For VAsO5 (P-1), we look for the biaxial strain in the (001) plane that gives a band gap of 1.262 eV within 0.006 eV, using vdW-DF2 calculations in SIESTA 5.4.2. The setup permits runs at 0, +1, +2 and +3 %. No intermediate or further settings enter the calculation.

We begin with a run at 0 %. It gives 1.302 eV. An extreme setting opens the search, and its result exceeds the target. The remaining candidates therefore all lie on one side. The protocol now runs +1 % and records 1.264 eV. The target is met at +1 %, with 1.264 eV. In total we use two runs.